Which of 9 crystals of four elements has a minimum optical phonon frequency of 108.42 cm⁻¹, within 3.00 cm⁻¹? We calculated the minimum optical phonon frequency with PET-OMat-S in UPET, one candidate at a time. As a starting point, the table below lists the bulk modulus of each candidate as obtained in earlier calculations.

```
candidate   structure  bulk modulus (GPa)
MnFe2CoNi2       P2/m              162.62
Al3PtRhRu        P4mm              190.33
TiTaMo2Si4       Pmm2              172.71
Al3Ga3Sb5P       P3m1               48.78
ZrV2CN2          Imm2              251.14
TiV3Al2C2        P3m1              151.85
Li2NbVO6           R3               98.38
MnCrTl2Cl6     P4/mmm               35.66
ZrTi3MoN5         R3m              268.66
```

The choice of candidates was guided by earlier results for crystals of four elements, in which a higher bulk modulus mostly goes with a higher minimum optical phonon frequency. The calculation for MnFe2CoNi2, taken first, gives 78.29 cm⁻¹. As the result falls short of the target, we turned to a crystal with a higher bulk modulus, namely ZrV2CN2 (251.14 GPa), which yields 107.22 cm⁻¹. With the tolerance met, this crystal is identified as the one sought.